# Selection among crystals of space group P3m1 that contain silicon by Young's modulus

Problem: from 11 crystals of space group P3m1 that contain silicon, find a crystal with a Young's modulus of 134.7 GPa (tolerance 8.0 GPa). The Young's modulus is computed with r2SCAN in the unnamed code for one candidate at a time.

The mean nearest-neighbour distance of each candidate is known from earlier calculations and is listed below.

\begin{tabular}{lr}
\hline
candidate & mean nearest-neighbour distance (Å) \\
\hline
TiWSiC3 & 1.95 \\
NbMoSi & 2.50 \\
VSiC2 & 1.90 \\
SiSnC2 & 1.95 \\
LiCoIrSi & 2.36 \\
HfTa2SiC4 & 2.01 \\
HfNbSi & 2.57 \\
TiNbSi & 2.52 \\
MoSiC2 & 1.93 \\
TiSiC2 & 1.93 \\
ZrNbSi & 2.57 \\
\hline
\end{tabular}

For crystals of space group P3m1 that contain silicon, earlier results suggest that a larger mean nearest-neighbour distance usually comes with a lower Young's modulus, so the choice follows that trend.

We start with SiSnC2, which gives 302.0 GPa. Since the value exceeds the target, we turn to a crystal with a larger mean nearest-neighbour distance, HfNbSi (2.57 Å). Its result is 129.7 GPa. This matches the target of 134.7 GPa within the tolerance. The crystal sought has been found.